# Search over pressure for a target minimum direct gap in SrSnO3 (cubic perovskite)

Task: find the pressure at which the minimum direct gap of SrSnO3 (cubic perovskite) reaches 2.757 eV, within 0.060 eV. Calculations use WC in SIESTA. Only 0, 4, 8 and 16 GPa are available as settings for the runs.

Starting at 0 GPa, the result is 1.615 eV. With 4 GPa, the next run gives 1.928 eV. This follows from the first run, which used the outermost setting and returned a value that was too low, so only one side of the range was left to search. The last two runs, joined by a straight line, point to roughly 14.6 GPa. Run at 16 GPa: 2.773 eV. That meets the target of 2.757 eV within the set tolerance, so no further runs are needed.